Screening crystals of three elements for a chosen mean nearest-neighbour distance

Out of 11 crystals of three elements, which has a mean nearest-neighbour distance of 2.505 Å, within 0.020 Å? I computed candidates one after another with PBEsol in GPAW. The mean atomic mass is already known for each candidate:

```
candidate         mean atomic mass (u)
TiCo8Mo3 (P-4m2)                 67.27
CsSrCl3 (Cm)                     65.38
MgPbBi2 (P4/mmm)                162.37
HgPbS2 (R-3m)                   117.98
ZnPdPb2 (Pmm2)                  146.55
GaTlAs2 (P4/mmm)                105.99
Sb2CS (P6_3/mmc)                 71.90
NbAsP (Cm)                       66.27
ScAlAs2 (P-4m2)                  55.45
Cd2PbSe3 (I-4m2)                111.49
FeCo3Si4 (R3)                    43.12
```

Earlier results for crystals of three elements show that a higher mean atomic mass mostly goes with a larger mean nearest-neighbour distance, which guides the choice here. First candidate CsSrCl3, result 2.978 Å. Too high. A lower mean atomic mass should help, so FeCo3Si4 (43.12 u) comes next and yields 2.294 Å. Linear estimate: the target sits at a mean atomic mass near 49.99 u. Of the remaining candidates, ScAlAs2 (55.45 u) is closest, giving 2.514 Å. So this one matches 2.505 Å, and the search ends here.